### The band gap across crystals of space group R3 and a match to the target

My goal was to find, among 12 crystals of space group R3, one whose band gap comes to 3.525 eV within 0.100 eV. I ran PW91 calculations in VASP for one candidate at a time.

Earlier calculations give the mean nearest-neighbour distance for each candidate, as follows:

```
candidate   mean nearest-neighbour distance (Å)
AlGa2InS6                                 2.420
Ga3InO6                                   1.976
Li2TaNbSe6                                2.517
AlGa2InO6                                 1.949
Li2TaNbO6                                 1.949
LaLuYScO6                                 2.183
Li2TaNbS6                                 2.376
Al3InO6                                   1.910
NaLiTaNbO6                                1.985
KLiTaNbO6                                 2.010
Al2GaInO6                                 1.924
Sc2GaInO6                                 2.041
```

I chose with one rule in mind: for crystals of space group R3, earlier results show the mean nearest-neighbour distance and the band gap mostly move in opposite directions, so a larger mean nearest-neighbour distance points to a smaller band gap. First up was Ga3InO6, at 1.876 eV. As the last result was too low, the search moved to a smaller mean nearest-neighbour distance and took Al3InO6 (1.910 Å), giving 3.538 eV. So this one fits, and I did not need to look further.